At which pressure does the band gap of Ba2ZrTiO6 (P4/mmm) come to 1.925 eV, within 0.009 eV? Calculations with PBEsol in VASP 6.6.1 answer this. The settings that can be run are 0, 4, 8, 12 and 16 GPa, and nothing in between.

A first calculation at 0 GPa yields 1.795 eV. Since the starting setting was an extreme one and its result came out too low, the search can only move in one direction. Trying 4 GPa gives 1.844 eV.

Drawing a straight line through the last two results gives an estimate of about 10.6 GPa. We run at 12 GPa, the nearest available setting, and get 1.928 eV. With this, the result is within the tolerance and we stop after three runs.